Among 13 crystals that contain gold, I looked for a degree of spin polarisation near the Fermi level of 97 % to within 3 %, calculating one candidate at a time with PBE in the unnamed code.

The table below lists the volume per atom for every candidate, taken from earlier calculations.

\begin{tabular}{lrr}
\hline
candidate & structure & volume per atom (Å³) \\
\hline
Cr2FeAuO4 & C2/m & 11.7 \\
MnAu2 & I4/mmm & 16.9 \\
CuAuPtRu & Pmm2 & 15.0 \\
In2CoAu6Pd & P3m1 & 20.0 \\
FeCo2Au4 & R-3m & 15.5 \\
FeAu4 & R-3m & 17.0 \\
CoAu & P4/mmm & 14.6 \\
Co2Au3 & R-3m & 15.5 \\
FeCuAuPt & Pmm2 & 14.5 \\
FeNi4Au2 & R-3m & 13.4 \\
Au7Mo & Im-3m & 18.1 \\
Au4Ru & R-3m & 17.1 \\
Co2Au & I4/mmm & 13.4 \\
\hline
\end{tabular}

To pick the next candidate, I leaned on a pattern seen in earlier results for crystals that contain gold: where the volume per atom is larger, the degree of spin polarisation near the Fermi level is mostly lower. First up is FeAu4, with a degree of spin polarisation near the Fermi level of 51 %. That is too low, so next comes a crystal with a smaller volume per atom: FeNi4Au2, with 13.4 Å³. It gives 75 %. Falling short of the target, I turned to a crystal with a smaller volume per atom, Cr2FeAuO4 at 11.7 Å³. It gives 98 %. That value is what I was looking for, so the search ends with this crystal.